# Finding the biaxial strain in the (0001) plane that gives ZrHfSe4 (P-3m1) a chosen volume per atom

This section searches for the biaxial strain in the (0001) plane that gives ZrHfSe4 (P-3m1) a volume per atom of 25.153 Å³, within 0.040 Å³, using PBE+D3(BJ) in GPAW 26.7.0. The available settings are 0, +0.75, +1.5 and +2.25 %. Calculations at any other setting cannot be requested.

Our first setting is 0 %. The result is 24.262 Å³. The next run uses +1.5 %. It was chosen because the value so far is too low and because stretching a crystal usually gives it more volume. The result is 24.842 Å³.

A straight line through the last two runs reaches the target at about +2.30 %. The nearest setting available is +2.25 %, which gives 25.128 Å³. That is close enough to 25.153 Å³ to fall within the tolerance, and the search stops after three runs.

The table below lists every run described above, in the order in which it was made.

| strain (%) | volume per atom (Å³) |
|---|---|
| 0 | 24.262 |
| 1.5 | 24.842 |
| 2.25 | 25.128 |